# Target surface energy within films that contain carbon: candidate search

Sought is the crystal among 8 films that contain carbon with a surface energy of 0.831 J/m², within 0.080 J/m². The surface energy is calculated one candidate at a time with SevenNet-0 in SevenNet 0.13.0. The mean nearest-neighbour distance of each candidate is known from earlier calculations and is listed below.

| candidate | crystal structure | film | mean nearest-neighbour distance (Å) |
|---|---|---|---|
| RbSrCO3F(11-20) | P-6m2 | 10.5 Å | 1.8565 |
| Nb2CrCN2(010) | Imm2 | 8.6 Å | 2.0200 |
| Nb2CO(11-20) | P-6m2 | 9.0 Å | 2.1526 |
| Ti2Mo2CN(100) | Imm2 | 4.2 Å | 2.0300 |
| Ti5WC6(100) | C2/m | 19.2 Å | 2.1223 |
| HfTaC2(11-20) | R-3m | 9.5 Å | 2.1773 |
| Ta2NbC3(10-10) | P-3m1 | 5.4 Å | 2.0808 |
| Si3GeC2(100) | C2 | 10.2 Å | 1.9339 |

The choice is guided by a trend seen in earlier results for films that contain carbon: the mean nearest-neighbour distance and the surface energy mostly rise together. The search starts with Ti5WC6(100), for which 1.928 J/m² is obtained. This is too high, so a crystal with a smaller mean nearest-neighbour distance is taken next: Ti2Mo2CN(100), with 2.0300 Å. It gives 1.889 J/m². The result is too high. Si3GeC2(100), whose mean nearest-neighbour distance is smaller at 1.9339 Å, follows and gives 0.881 J/m². The crystal sought is thus identified after three runs.